Among 12 crystals that contain zirconium, one with a band gap of 1.03 eV, within 0.10 eV, is sought. Calculations use PBEsol in Elk 10.4.9, for one candidate at a time. The crystal structures had been relaxed with r2SCAN before these calculations. Each candidate is listed below with its known mean atomic mass.

| candidate | mean atomic mass (u) |
|---|---|
| ZrSnO4 (I4_1/a) | 45.66 |
| Sr2ZrO4 (I4/mmm) | 47.21 |
| ZrO2 (Pbcn) | 41.07 |
| ZrTeO (half-Heusler) | 78.27 |
| ZrSO (half-Heusler) | 46.43 |
| Ba2ZrPdO6 (Fm-3m) | 56.83 |
| Zr2S (P6_3/mmc) | 71.50 |
| ZrRu (CsCl type) | 96.15 |
| ZrWN2 (R-3m) | 75.77 |
| BaZrO3 (I4/mcm) | 55.31 |
| ZrTiSiGe (Pmmm) | 59.95 |
| ZrTeO (P4/nmm) | 78.27 |

The choice follows a trend seen in earlier results for crystals that contain zirconium. Those with a higher mean atomic mass mostly have a smaller band gap.

The search begins with Sr2ZrO4, which gives a band gap of 3.16 eV.

The value exceeds the target. A higher mean atomic mass is called for. ZrWN2 has 75.77 u and gives 0.00 eV.

By a straight line through the last two results, the target needs a mean atomic mass of about 66.46 u. We pick Zr2S, whose mean atomic mass of 71.50 u is closest. It gives 0.00 eV.

The result is too low. We turn to a lower mean atomic mass and choose ZrTiSiGe (59.95 u). It yields 0.00 eV.

Too low. The next candidate should have a lower mean atomic mass. BaZrO3, at 55.31 u, gives 3.13 eV.

The last two results suggest, on a straight line, a mean atomic mass of about 58.42 u. So Ba2ZrPdO6 comes next, with 56.83 u. It gives 1.08 eV.

This is the crystal that was sought.